## Finding the pressure that gives HfTiMo2 (P2/m) a chosen change in volume per atom

We want the pressure at which HfTiMo2 (P2/m) has a change in volume per atom of −1.66 %, with a tolerance of 0.10 %. Each run is a PBEsol calculation in VASP. For this question, the set of allowed settings is fixed: 1.5, 3, 4.5 and 6 GPa.

We start at 6 GPa. The result is −3.08 %. The result of the first run, made at the edge of the range of settings, was below the target. This leaves settings on one side only. Of these, 3 GPa is run next, with the result −1.60 %. The result meets the target of −1.66 % within the tolerance. The search stops here.